### Dependence of the band gap of LaScAl2O6 (Imm2) on biaxial strain in the (010) plane

The aim is the biaxial strain in the (010) plane giving LaScAl2O6 (Imm2) a band gap of 3.630 eV, within 0.009 eV, found by PBEsol calculations in VASP. The runs are restricted to 0, +1.5, +3 and +4.5 %.

The first run, at 0 %, gives 3.699 eV. With the first run at the end of the range already too high, the remaining candidates lie on one side. Of these, +3 % comes next and gives 3.576 eV. A straight line through the last two runs reaches the target at about +1.7 %, and the nearest available setting, +1.5 %, gives 3.635 eV. The result matches the target of 3.630 eV within the tolerance, so the search ends after three runs.